Calculations with PET-OMAD-S in UPET, one candidate at a time, are to find which of 10 films with (10-10) faces has a surface energy of 1.603 J/m² within 0.100 J/m².

The mean nearest-neighbour distance of each candidate, known from earlier calculations, is listed below.

| candidate | crystal structure | film | mean nearest-neighbour distance (Å) |
|---|---|---|---|
| AuPd(10-10) | R-3m | 4.9 Å | 2.6795 |
| ZrTi2N3(10-10) | P-3m1 | 10.6 Å | 2.0393 |
| Na2MgSn(10-10) | P6_3/mmc | 13.0 Å | 3.0098 |
| TaNb2C3(10-10) | P-3m1 | 5.4 Å | 2.0569 |
| NaSnSb(10-10) | P6_3mc | 3.7 Å | 2.8642 |
| TaMo3N4(10-10) | P-3m1 | 9.9 Å | 2.1189 |
| LiYSi(10-10) | P-62m | 12.0 Å | 2.7277 |
| Pt2Ge(10-10) | P-62m | 5.9 Å | 2.5189 |
| MgZnSe2(10-10) | P6_3mc | 3.6 Å | 2.3927 |
| Hf2TiN3(10-10) | P-3m1 | 8.1 Å | 2.0713 |

Among films with (10-10) faces, a larger mean nearest-neighbour distance has mostly come with a lower surface energy in earlier results, which guides the selection.

1. The first candidate is Hf2TiN3(10-10), with a surface energy of 2.872 J/m².
2. Since the result is too high, Pt2Ge(10-10) is taken next, with its larger mean nearest-neighbour distance of 2.5189 Å. It gives 1.554 J/m².

With this value inside the tolerance, the search is complete after two runs.